A search was made for the thickness of a film with (11-20) faces that brought the minimum direct gap of ZnS (P6_3mc) to 2.67 eV, within 0.02 eV, using calculations with PBEsol in VASP 6.6.1. Runs were possible only at the following settings: 3.8, 5.7, 7.6 and 9.5 Å.

The initial setting was 3.8 Å, for which 3.05 eV was obtained. Because the opening run sat at an extreme of the range and its result exceeded the target, the search continued from the one side left open. Setting 7.6 Å was tried next and yielded 2.66 eV. The value was within the tolerance, so the search concluded after two runs.